We run VASP 6.6.1 with LDA at several values of the pressure until the mean nearest-neighbour distance of Ni3PtSi4 (R3) lies within 0.002 Å of 2.344 Å. We restrict the calculations to the settings 0, 3, 6 and 12 GPa, since the setup admits no others.

The first run, at 3 GPa, gives 2.336 Å. The current value is too low. Since pressure usually brings the atoms closer together, the search moves to 0 GPa, which gives 2.345 Å. With this result inside the tolerance around the target of 2.344 Å, the search concludes after two runs.